This section describes a search for the biaxial strain in the (001) plane that brings the volume per atom of Si5GeN8 (I-4) to 9.80 Å³, within a tolerance of 0.01 Å³. All runs used PET-OMat-S+D3(BJ) in UPET. Only the settings -0.8, 0, +0.8 and +1.6 % are accessible in these calculations.

The search begins at 0 %, with a result of 9.88 Å³. Our value is too high. We know that stretching a crystal usually gives it more volume, so the next setting to try is −0.8 %, and it yields 9.80 Å³. That result lies within the tolerance, so the search stops after two runs.